# Crystals of space group Pna2_1: selection by minimum direct gap

The aim was to find which of 8 crystals of space group Pna2_1 had a minimum direct gap of 5.66 eV, within 0.10 eV. The minimum direct gap was calculated with PBEsol in Quantum ESPRESSO for one candidate at a time. The crystal structures had been relaxed beforehand with PBE.

The mean atomic mass of each candidate was already known and is listed in the following table.

```
candidate  mean atomic mass (u)
MgGeN2                     31.2
BeSiN2                     16.3
SiO2                       20.0
MgSiAs2                    50.6
ZnGeN2                     41.5
ZnSiN2                     30.4
InAlN2                     42.5
RbAlO2                     36.1
```

Earlier work on crystals of space group Pna2_1 had shown a general tendency for a higher mean atomic mass to accompany a smaller minimum direct gap, and the search followed this tendency.

MgSiAs2 was calculated first, and its minimum direct gap was found to be 1.43 eV. The value lay below the target, so the search moved to a lower mean atomic mass. For SiO2, with 20.0 u, the calculation gave 5.63 eV. This result identified the crystal that had been sought, after two runs.